It was to be determined at which uniaxial strain along z the volume per atom of BN (wurtzite) comes to 5.93 Å³ within 0.01 Å³. Calculations were performed with the unnamed plane-wave code at the PBE level. For this search, computations are limited to the settings -2.4, -1.8, -1.2, -0.6 and 0 %.

A first calculation was made at 0 %, yielding 5.97 Å³. So far the result is too high. It is known that stretching a crystal usually gives it more volume. Accordingly, -1.2 % is chosen as the next setting, and 5.90 Å³ is obtained. According to a straight line through the last two runs, the target lies at about -0.69 %. The closest setting available, -0.6 %, gave 5.93 Å³. This lies within the tolerance, and the search is ended.

The complete sequence of runs is given in the following table.

| strain (%) | volume per atom (Å³) |
|---|---|
| 0 | 5.97 |
| -1.2 | 5.90 |
| -0.6 | 5.93 |